### The biaxial strain in the (0001) plane at which Fe2Co4SiPb (R-3m) reaches the volume per atom I was after

At which biaxial strain in the (0001) plane does the volume per atom of Fe2Co4SiPb (R-3m) come to 12.64 Å³, within 0.01 Å³? I tried to answer this with PET-OMat-S calculations in UPET. Only the following settings could be computed: -1, -0.5, 0, +0.5 and +1 %.

The first calculation, at +0.5 %, comes out at 12.75 Å³. So far the value was too high. It is well established that stretching a crystal usually gives it more volume, so the next setting to try was 0 %, and it gave 12.69 Å³. The linear estimate from the last two runs is about -0.42 %. The nearest setting I can use is -0.5 %, which gives 12.64 Å³. That is close enough to the target of 12.64 Å³, so the search ends after three runs.